Which of 8 crystals that contain platinum has a volume per atom of 25.4 Å³, within 0.4 Å³? The volume per atom is calculated with PBEsol in GPAW 26.7.0, one candidate at a time. The table below gives the known mean atomic mass of every candidate.

| candidate | structure | mean atomic mass (u) |
|---|---|---|
| ScTaGa2Pt2 | Pmc2_1 | 126 |
| Pt3SnTe8 | C2/m | 144 |
| PdPtGe2 | Pmn2_1 | 112 |
| AlCuAgPt | F-43m | 98 |
| MnCo2Ni2Pt3 | P4mm | 109 |
| LuPtBi | P4/nmm | 193 |
| Pd4PtRuSi3 | Pm | 90 |
| TiPt7Si5Ge3 | Pm | 111 |

For crystals that contain platinum, earlier results indicate that the volume per atom is mostly larger where the mean atomic mass is higher. The choice of candidates follows this.

The first candidate is AlCuAgPt, with a volume per atom of 14.5 Å³. Below the target, the search moves to a higher mean atomic mass and takes LuPtBi (193 u). This gives 25.2 Å³. This result lies within the tolerance, so this crystal is the one looked for.